We look for the pressure that brings the density of ZrWMo2N4 (P2/m) to 10.513 g/cm³, within 0.009 g/cm³, using PBEsol calculations in VASP. The accessible settings are limited to 0, 1.5, 3 and 4.5 GPa.

The search starts at 0 GPa, which gives 10.497 g/cm³.

So far the value is too low, and pressure raises the density. Hence the next run uses 3 GPa. Result: 10.587 g/cm³.

The target lies between the results at 0 GPa and 3 GPa, so the next run is at 1.5 GPa. It gives 10.542 g/cm³.

The target 10.513 g/cm³ lies between the results of the neighbouring settings 0 GPa and 1.5 GPa, yet both miss the tolerance. Closest: 0 GPa, giving 10.497 g/cm³. Linear interpolation puts the target at about 0.5 GPa.